The volume per atom of SrCaPI (Pmm2) as a function of pressure

We determine the pressure at which the volume per atom of SrCaPI (Pmm2) reaches 37.44 Å³, within 0.30 Å³, using MACE-MPA-0 calculations in MACE. Calculations are available only at 0, 1.5, 3 and 4.5 GPa.

We begin at 0 GPa, which gives 43.13 Å³. It is known that pressure lowers the volume per atom. As the result was too high, the search moved to 1.5 GPa and obtained 40.95 Å³. A straight line through the two most recent points meets the target near 3.9 GPa. The run at 4.5 GPa, the nearest possible setting, yields 37.29 Å³. This result lies within the tolerance, which ends the search after three runs.

In order of execution, the runs are as follows.

```
pressure (GPa),volume per atom (Å³)
0,43.13
1.5,40.95
4.5,37.29
```